This section follows a search for the biaxial strain in the (0001) plane at which the mean nearest-neighbour distance of NbCrW2N4 (P3m1) equals 2.1210 Å within 0.0020 Å, using r2SCAN in the unnamed plane-wave code. We cannot choose the setting freely, because runs are possible only at -2, -1, 0, +1 and +2 %.

At 0 %, the starting point, the result is 2.1296 Å.

Our current result is too high. We know from physics that stretching a crystal usually moves its atoms apart. This points to -1 % as the next setting, and the calculation gives 2.1204 Å.

This is within the tolerance of the target, so the search ends here.